Finding the strain along [0001] under uniaxial stress at which Ga2O3 (R-3) reaches a target mean nearest-neighbour distance

For Ga2O3 (R-3), which strain along [0001] under uniaxial stress brings the mean nearest-neighbour distance to 1.9421 Å? We accept a result within 0.0007 Å. Calculations are done with SevenNet-0, using SevenNet. The available settings are -2.4, -1.2, 0, +1.2 and +2.4 %. No other values can be run.

The search begins at 0 %, where the value is 1.9351 Å. We try +2.4 % next, because the value is too low and stretching a crystal usually moves its atoms apart. The run gives 1.9422 Å. This meets the target of 1.9421 Å. The search took two runs.